## A target minimum direct gap among crystals that contain antimony

Calculations with r2SCAN+rVV10 in VASP 6.6.1 are made one candidate at a time, to find which of 11 crystals that contain antimony has a minimum direct gap of 0.51 eV, within 0.07 eV. The atoms sit where a prior relaxation with r2SCAN placed them. Known values of mean atomic mass for all candidates are collected below.

```
candidate,structure,mean atomic mass (u)
Al2In3Sb5,Imm2,100.72
AlGaSbP,P3m1,62.36
Ge3Sb2Te3S3,Cm,85.49
AlGa2InSb4,R3m,96.04
Al2GaInSb3As,Pm,84.84
K3SbO4,P-43n,37.88
NaMgSb,P4/nmm,56.35
SbNO,Cc,50.59
Ga3SbN4,Cm,48.37
Al2SbAs,R3m,62.66
Al2InSbAs2,Imm2,73.40
```

Earlier results for crystals that contain antimony show that those with a higher mean atomic mass mostly have a smaller minimum direct gap, which helps guide the choice. A calculation for Al2SbAs opens the search and yields 0.86 eV. Since the value is above the target, Al2InSbAs2 follows, its mean atomic mass of 73.40 u being higher. It returns 0.86 eV. Above the target, then. Next in line is Al2GaInSb3As, chosen for its higher mean atomic mass of 84.84 u, and it gives 0.40 eV. In the end, no crystal turned up. Between 73.40 u and 84.84 u is where the mean atomic mass of the sought crystal ought to fall, according to both the rule behind the search and the values obtained so far, but every candidate not yet tried lies outside that band. The best near miss was Al2GaInSb3As, at 0.40 eV.